**Searching crystals that contain hafnium for a wanted minimum direct gap**

Out of 12 crystals that contain hafnium, we want the one with a minimum direct gap of 4.394 eV, within 0.200 eV. Calculations use PW91 in VASP and treat one candidate at a time. The structures used here were not relaxed with the same method: they had been relaxed with PBEsol beforehand. The mean atomic mass is already known for every candidate and is listed below.

| candidate | mean atomic mass (u) |
|---|---|
| Hf3SnO8 (Amm2) | 65.2 |
| HfSiO4 (I4_1/amd) | 45.1 |
| Li8HfO6 (R-3) | 22.0 |
| Sr2ZrHfO6 (P4/mmm) | 54.1 |
| SrHf2PbO6 (Amm2) | 74.8 |
| MgHf2ZnO6 (R3) | 54.3 |
| SrHf2PbSe6 (Amm2) | 112.6 |
| HfTiO4 (I-4m2) | 48.4 |
| Ba2HfTiO6 (P4/mmm) | 59.7 |
| BaSrHf2O6 (Amm2) | 67.8 |
| HfTiO4 (C2/m) | 48.4 |
| Y2ZrHfO7 (Cm) | 50.9 |

What we know from crystals that contain hafnium is that a higher mean atomic mass tends to come with a smaller minimum direct gap. The choice of candidates follows from this.

We start with Sr2ZrHfO6 and obtain 3.779 eV. With the value too low, the next choice is HfSiO4, which has a lower mean atomic mass of 45.1 u and gives 5.780 eV. A linear estimate from the last two points suggests a mean atomic mass near 51.3 u. The closest remaining candidate is Y2ZrHfO7, at 50.9 u, which gives 4.628 eV. So the search finds nothing. Taken together, the results and the search rule say the mean atomic mass of the wanted crystal should lie between 50.9 u and 54.1 u. When we check the candidates still left, none lies in that range. For the record, the best result was 4.628 eV, for Y2ZrHfO7.